**Biaxial strain in its plane needed for a chosen work function in Hf3SnSe2S6 (single layer)**

This entry tracks a search for the biaxial strain in its plane that brings the work function of Hf3SnSe2S6 (single layer) to 6.47 eV, within 0.01 eV, using PBE calculations in CP2K. Calculations are available only at the following settings: 0, +0.75, +1.5 and +3 %.

Starting from 0 %, the first result is 6.36 eV.
The first run sat at one end of the available settings and its value came out too low. That leaves only the settings on one side, so the next run uses +1.5 %, which gives 6.47 eV.
The search is finished: the result lies within the tolerance, reached in two runs.